Locating a desired ionisation energy among films with (010) faces

Which of 14 films with (010) faces comes to an ionisation energy of 4.940 eV, within 0.100 eV? Calculations with r2SCAN+D3(BJ) in the unnamed code, made one candidate at a time, answer this.

Earlier calculations provide the following values of the band gap for the candidates.

| candidate | crystal structure | film | band gap (eV) |
|---|---|---|---|
| Ga2SiGeO7(010) | Cm | 8.1 Å | 2.9 |
| SiGeO4(010) | Cmmm | 15.3 Å | 3.1 |
| NbAlO4(010) | Pbcn | 16.9 Å | 3.1 |
| Al2GaAsP2(010) | Imm2 | 9.8 Å | 1.2 |
| Si6P2N4O3(010) | – | 8 Å, P at the surface | 1.9 |
| Ag2GeTeS2(010) | Imm2 | 5.9 Å | 0.7 |
| BaSe2(010) | C2/c | 9.6 Å | 1.2 |
| Zn2SiO4(010) | Pbam | 14.0 Å | 2.6 |
| Nb2O5(010) | Pmmn | 12.9 Å | 1.7 |
| SrAgBiSe3(010) | P2_1/m | 6.3 Å | 1.1 |
| LaSbO4(010) | Pbcn | 12.9 Å | 3.5 |
| MgZnO2(010) | C2/m | 7.5 Å | 1.4 |
| YTaO4(010) | P2/c | 16.6 Å | 4.7 |
| KNa2Cl3(010) | Immm | 14.8 Å | 5.8 |

For films with (010) faces, earlier results indicate that the ionisation energy is mostly higher where the band gap is larger. I chose the candidates accordingly.

I began with Zn2SiO4(010), which gave 5.767 eV. The value was too high. Nb2O5(010) has a smaller band gap (1.7 eV) and gave 6.081 eV. Against expectation, Nb2O5(010) moved the value away from the target, and the band gap is therefore not the whole story. As the result was above the target, the next candidate needed a smaller band gap. SrAgBiSe3(010), with 1.1 eV, gave 4.883 eV. Its value matches the target of 4.940 eV within the tolerance, so this is the crystal I was looking for.